## Identification of a crystal with a specified mean nearest-neighbour distance among crystals that contain ruthenium

This record covers a search among 15 crystals that contain ruthenium for a mean nearest-neighbour distance of 2.6697 Å within 0.0300 Å. The mean nearest-neighbour distance of each candidate was calculated individually, using PBE in SIESTA. The table below gives the known mean atomic mass for every candidate.

| candidate | structure | mean atomic mass (u) |
|---|---|---|
| RuMo | P4/mmm | 99 |
| Ir2RuWO8 | Pmmm | 66 |
| RhRu3 | P-6m2 | 102 |
| RuWO4 | P-42_1m | 58 |
| Ta2CoRu | P4/mmm | 130 |
| NiRu4Si10 | I4/m | 50 |
| Ti2CoRuSi8 | P2/m | 40 |
| RuTe2 | Pa-3 | 119 |
| Na2RuO3 | C2/m | 33 |
| Ru2W | I4/mmm | 129 |
| CoNi2RuGe4 | Pm | 71 |
| CoPtRuSi6 | I4mm | 58 |
| TaRu | CsCl type | 141 |
| PdRu3Ge4 | Pm | 88 |
| NiCuRu2 | Pmmm | 81 |

Among crystals that contain ruthenium, earlier data showed mean atomic mass and mean nearest-neighbour distance mostly rising together: a higher mean atomic mass usually meant a larger mean nearest-neighbour distance. Candidates were picked accordingly. The first candidate was NiRu4Si10, with a mean nearest-neighbour distance of 2.3848 Å. With the result too low, the search moved to a higher mean atomic mass: PdRu3Ge4 (88 u), which gave 2.5147 Å. By linear estimate, the target corresponded to a mean atomic mass of about 133 u. Ta2CoRu was the closest remaining match at 130 u and gave 2.6931 Å. This crystal matched the requirement, and the search ended after three runs.